Among 8 crystals with the zinc-blende structure, a crystal is sought whose band gap is 4.0 eV, within 0.1 eV. Each candidate is calculated in turn with r2SCAN+D4, using the unnamed code.

The mean atomic mass is already known for each candidate and is listed below.

<table>
<tr><th>candidate</th><th>mean atomic mass (u)</th></tr>
<tr><td>LiF</td><td>12.97</td></tr>
<tr><td>KH</td><td>20.05</td></tr>
<tr><td>RbBr</td><td>82.69</td></tr>
<tr><td>InP</td><td>72.90</td></tr>
<tr><td>SiC</td><td>20.05</td></tr>
<tr><td>SnTe</td><td>123.16</td></tr>
<tr><td>GaAs</td><td>72.32</td></tr>
<tr><td>ZnS</td><td>48.72</td></tr>
</table>

Within crystals with the zinc-blende structure, earlier data show that crystals with a higher mean atomic mass mostly have a smaller band gap. This is used to direct the search.

For the first candidate, InP, the band gap is found to be 1.1 eV.

This is too low, so a crystal with a lower mean atomic mass is taken next: KH, whose mean atomic mass is 20.05 u. It gives 4.0 eV.

This crystal fulfils the requirement. No further candidates are examined.